We search among 9 crystals that contain selenium for one with a volume per atom of 31.361 Å³. A difference of 0.500 Å³ is allowed. Each candidate is calculated in turn with PBE+D3 in CP2K.

For each candidate we already know the mean atomic mass:

```
candidate   structure  mean atomic mass (u)
Bi3SbTe5Se         Cm                 146.6
Ge4SeS7          P3m1                  49.5
SnSe2           I-42d                  92.2
MgZn3Se4           Cm                  67.0
GaInSe2          P3m1                  85.6
In2SeS          P-6m2                  85.2
Cd3Te2Se         Imm2                 111.9
Ag2SeS           R-3m                  81.7
GaHgTeSe        P-6m2                 119.2
```

Earlier results hold a useful hint for crystals that contain selenium. Those with a higher mean atomic mass tend to have a larger volume per atom. So the mean atomic mass guides the search.

First we calculate In2SeS. Its volume per atom is 28.550 Å³.

This lies below the target. So we move to a higher mean atomic mass. SnSe2 has 92.2 u and gives 31.305 Å³.

This crystal meets the target of 31.361 Å³. The search ends after two runs.